This section describes a search among 11 crystals that contain caesium for one whose formation energy equals −2.0236 eV/atom, within 0.0900 eV/atom. Each candidate is calculated individually with r2SCAN in VASP.

Each candidate is listed below together with its mean atomic mass, which is already known.

| candidate | structure | mean atomic mass (u) |
|---|---|---|
| CsSnIBr2 | P4/mmm | 107.67 |
| CsCl | rock salt | 84.18 |
| CsNaGe2Br6 | Pm | 78.06 |
| CsVI3 | P6_3/mmc | 112.91 |
| CsInS2 | R-3m | 77.96 |
| CsSnBr3 | cubic perovskite | 98.27 |
| CsSb | zinc blende | 127.34 |
| CsBaBr3 | Pnma | 101.99 |
| CsSnF3 | R3c | 61.72 |
| CsNaAu2 | P4/mmm | 137.46 |
| Cs2PdI6 | I4/mmm | 125.96 |

For crystals that contain caesium, previous results indicate that the formation energy is mostly higher where the mean atomic mass is higher. The next candidate is chosen on this basis.

The search begins with CsVI3. Its formation energy is calculated to be −1.3923 eV/atom. The value lies above the target. The search therefore moves to CsSnBr3, whose mean atomic mass of 98.27 u is lower, and obtains −1.4733 eV/atom. This is too high, so a crystal with a lower mean atomic mass is chosen next: CsCl, with a mean atomic mass of 84.18 u. It gives −2.2317 eV/atom. After three runs, the workflow stops with no result in the required range. The selection rule, applied to the values computed so far, indicates a mean atomic mass between 84.18 u and 98.27 u for the wanted crystal. None of the candidates not yet computed lies in this range. The value closest to it is −2.2317 eV/atom, obtained for CsCl.